# Finding a crystal with a specified volume per atom among crystals that contain lutetium

The question is which of 10 crystals that contain lutetium has a volume per atom of 15.9 Å³, within 0.1 Å³. The volume per atom is calculated for one candidate at a time with PBE in VASP.

For each candidate, the mean atomic mass is already available:

```
candidate   structure  mean atomic mass (u)
La2LuY3O9          Cm                    58
Lu6Zn15Ni8      Fm-3m                    86
Lu6Mn15Fe8      Fm-3m                    80
LuNiP2           Cmmm                    74
Lu3Ga2Co6       Im-3m                    93
LuBiO3         I4/mcm                    86
LuAlGa2Se6         R3                    82
LuInO3           P3m1                    68
Lu3Fe13C2      P6/mmm                    71
Lu2YBi3O9        P31m                    81
```

Since earlier results for crystals that contain lutetium show that a larger volume per atom is mostly found together with a higher mean atomic mass, the candidates were chosen accordingly.

The first candidate is LuInO3, for which a volume per atom of 12.8 Å³ is obtained.

To bring the result up, Lu6Mn15Fe8 was tried, having a higher mean atomic mass of 80 u. It gives 14.0 Å³.

Too low a value is obtained, so the search moves to a higher mean atomic mass. Lu6Zn15Ni8, at 86 u, gives 15.9 Å³.

For Lu6Zn15Ni8, 15.9 Å³ is obtained, close enough to 15.9 Å³, so the search ends after three runs.